## Search among crystals of space group C222 that contain tellurium for a given effective hole mass

Search among 8 crystals of space group C222 that contain tellurium for an effective hole mass of 0.224 mₑ, within 0.004 mₑ. Each candidate is calculated separately with r2SCAN, using VASP.

From earlier calculations, the band gap of every candidate is known. The values are:

\begin{tabular}{lr}
\hline
candidate & band gap (eV) \\
\hline
MgCdHgTe3 & 1.0 \\
ZnBeCd3Te4Se & 1.4 \\
MgZnCd3Te4Se & 1.4 \\
Zn6Te4SeS & 1.6 \\
Mg2ZnCd3Te6 & 1.8 \\
Mg3Te2Se & 1.8 \\
Cd6Te4SeS & 1.0 \\
ZnCd3HgTe4Se & 0.7 \\
\hline
\end{tabular}

In earlier results for crystals of space group C222 that contain tellurium, the band gap and the effective hole mass mostly rise together: a larger band gap, a larger effective hole mass. This trend guides the search among the candidates. We start with ZnCd3HgTe4Se. The result is 0.166 mₑ. Since the value is below the target, we move to a larger band gap and take MgCdHgTe3, whose band gap is 1.0 eV. The result is 0.226 mₑ. This is the crystal that was looked for. The search took two runs.